Among 9 crystals that contain hafnium, one with a formation energy of −0.45 eV/atom within 0.04 eV/atom is sought. The calculations use PET-OMat-S in UPET 0.3.1, one candidate at a time. From earlier calculations, mean nearest-neighbour distance is already known for each candidate:

```
candidate,structure,mean nearest-neighbour distance (Å)
HfMn3Fe3Si5Ge,P1,2.4285
HfTiCrN3,I4mm,2.0596
HfNbC2,R-3m,2.2764
HfSiN2,P4/mmm,2.2383
HfCo6Si2Ge4,P-6m2,2.4134
Hf2VCN2,P3m1,2.1811
Hf5NbCN5,P3m1,2.2590
Sr3Hf3Al2C2,P-4m2,2.5538
HfTa3C4,C2/m,2.2453
```

In earlier results for crystals that contain hafnium, mean nearest-neighbour distance and formation energy mostly rise together: a larger mean nearest-neighbour distance goes with a higher formation energy. This guides the choice. The first candidate is Hf2VCN2, with a formation energy of −1.33 eV/atom. The value lies below the target. A candidate with a larger mean nearest-neighbour distance is needed. HfMn3Fe3Si5Ge, at 2.4285 Å, gives −0.45 eV/atom. With this result the crystal that was looked for has been found.